# Dependence of the mean nearest-neighbour distance of ZnCu2GeTe4 (Ama2) on strain along [010] under uniaxial stress

At which strain along [010] under uniaxial stress does the mean nearest-neighbour distance of ZnCu2GeTe4 (Ama2) come to 2.548 Å, within 0.001 Å? We answer this with SG4 calculations in VASP. Calculations are available only at -0.75, 0, +0.75 and +1.5 %.

The first run, at 0 %, gives 2.551 Å.

The value so far is too high. Since stretching a crystal usually moves its atoms apart, the next run used -0.75 %, which gave 2.548 Å. The target of 2.548 Å is thus met within the tolerance, and the search stops here.